Runs with PBEsol in Quantum ESPRESSO 7.5 are used to locate the pressure at which the change in volume per atom of Rb2O (antifluorite) equals -4.77 %, within 0.20 %. Available settings for the runs: 0.5, 1, 1.5 and 2 GPa. No other values can be run.

Starting at 1 GPa, the result is -3.34 %.

Result too high, direction unknown from one point. Run at 0.5 GPa gives -1.75 %.

From a linear estimate through the last two points, the target lies at about 1.45 GPa. The nearest setting available is 1.5 GPa, which gives -4.80 %.

That meets the target -4.77 % within tolerance. Search stopped after three runs.